# How the biaxial strain in the (100) plane controls the density of CaCuO2 (P4/mmm)

In this exercise we ask at which biaxial strain in the (100) plane the density of CaCuO2 (P4/mmm) reaches 5.17 g/cm³, within 0.02 g/cm³. We answer the question with PET-MAD-S 1.6 calculations in UPET. For this task, the runs have been set up at -4.5, -3, -1.5 and 0 % and at no other settings.

Our first run is at 0 %, and it comes out at 4.85 g/cm³. Our current result is too low, and we know that stretching a crystal usually lowers its density. This tells us which side of the range to search, and the next run, with -1.5 %, gives 4.95 g/cm³. The linear estimate based on the last two runs is about -4.8 %. Since -4.5 % is the nearest setting we have, we run there and find 5.16 g/cm³. The result is within the accepted tolerance, so we can stop.